We want to find the biaxial strain in the (110) plane at which the Poisson's ratio of BaS (rock salt) reaches 0.2661, within 0.0009. We answer this with calculations using PBEsol in Quantum ESPRESSO 7.5. The runs are limited to -2.4, -1.6, -0.8 and 0 %.

The first run is at 0 %. It gives 0.2607. The search started at one end of the range, and the result was too low. That leaves only the settings on one side. I chose -0.8 % for the next run. The result was 0.2665.

This is within the tolerance, and the search is finished. By interpolation between the runs, the exact target of 0.2661 lies at about -0.745 %.